# Mean nearest-neighbour distance of SrTiO3 (cubic perovskite) against pressure, aiming for a target value

Aim: find the pressure at which SrTiO3 (cubic perovskite) has a mean nearest-neighbour distance of 2.1024 Å, within 0.0030 Å. The runs use rigid-ion Morse in LAMMPS. Only 0, 5, 10 and 20 GPa are on offer as run settings.

A first calculation at 0 GPa comes out at 2.1238 Å.

Current result too high. Physically, pressure usually brings the atoms closer together. That points towards 5 GPa, which returns 2.1043 Å.

That is within the tolerance of the target, so the search stops here after two runs.